Finding the biaxial strain in the (110) plane at which FeNi2S4 (spinel) has the wanted mean nearest-neighbour distance

At which biaxial strain in the (110) plane does FeNi2S4 (spinel) reach a mean nearest-neighbour distance of 2.1453 Å, within 0.0008 Å? We settle this with PET-MAD-S 1.6 calculations done in UPET. The available settings are -1.5, -1, -0.5 and 0 %, and any answer must come from this list.

At 0 %, the starting point, the result is 2.1509 Å. Our current value was too high. Physics helps here: stretching a crystal usually moves its atoms apart. That fixes the side of the next setting, −1 %, and the run there gave 2.1400 Å. The last two runs define a straight line that crosses the target at about −0.51 %. At −0.5 %, the closest setting we can use, the result is 2.1454 Å. This lies close enough to the target value of 2.1453 Å, so no further runs are needed.